## Which biaxial strain in the (100) plane gives Ti4Al3Mo (Cm) the wanted density

At what biaxial strain in the (100) plane does the density of Ti4Al3Mo (Cm) reach 4.90 g/cm³, within 0.01 g/cm³? Calculations with PBEsol in VASP answer the question. Runs were possible at a fixed set of values, namely -3, -2, -1 and 0 %.

The search begins at 0 %, which gives 4.85 g/cm³. The value stands too low at this point. Because stretching a crystal usually lowers its density, the right move is clear. The search goes to -1 %. There it finds 4.90 g/cm³. That counts as a match for 4.90 g/cm³. The search stops after two runs.